To answer at which biaxial strain in the (0001) plane the in-plane stress of CaPd4O8 (R-3m) reaches −3.31 GPa within 0.70 GPa, runs with PBEsol in VASP 6.6.1 are carried out. Within this work, runs are possible at -3, -1.5, +1.5 and +3 % and at no other settings.

Starting at −3 %, the calculation gives −6.90 GPa.

It is known that more stretching needs more tensile stress. With the present value too low, the next run therefore uses +1.5 %, which yields 3.29 GPa.

From a straight line through the last two points, about −1.4 % should reach the target. Running at the nearest setting, −1.5 %, gives −3.42 GPa.

The tolerance is satisfied at this point, which concludes the search.

Gathered here, in order of execution, are all the runs discussed in the preceding paragraphs.

| strain (%) | in-plane stress (GPa) |
|---|---|
| −3 | −6.90 |
| 1.5 | 3.29 |
| −1.5 | −3.42 |